A density of 4.8 g/cm³, within 0.1 g/cm³, is the target for a search among 9 crystals of space group P-3m1 that contain sulfur. The calculations use MACE-MPA-0+D3(BJ) in MACE 0.3.16, one candidate after another.

For each candidate, the mean atomic mass is already available:

\begin{tabular}{lr}
\hline
candidate & mean atomic mass (u) \\
\hline
Sc2GaInS6 & 46.68 \\
ZrHfSe2S2 & 81.96 \\
BeS & 20.54 \\
Sn2Se3S & 84.40 \\
ZrSn4S10 & 59.11 \\
SnSeS & 76.58 \\
ZrHfS4 & 66.33 \\
NaLiS2 & 23.51 \\
Mo2TeS3 & 69.28 \\
\hline
\end{tabular}

Among crystals of space group P-3m1 that contain sulfur, a higher mean atomic mass has mostly gone with a higher density in earlier results, and the search uses this as a guide.

Starting with NaLiS2, the result is 2.1 g/cm³.

This is too low, so the next candidate has a higher mean atomic mass: Mo2TeS3, at 69.28 u. It gives 6.1 g/cm³.

The last two results, joined by a straight line, call for a mean atomic mass near 54.40 u. Among those left, ZrSn4S10 (59.11 u) is closest. It gives 4.5 g/cm³.

Drawing a straight line through the last two results gives a mean atomic mass of about 61.02 u. ZrHfS4, with 66.33 u, lies nearest and yields 5.0 g/cm³.

After four runs, no crystal has been found. The results and the guiding rule place the mean atomic mass of the wanted crystal between 59.11 u and 66.33 u. None of the remaining candidates has a mean atomic mass in this interval. The nearest value, 5.0 g/cm³, belongs to ZrHfS4.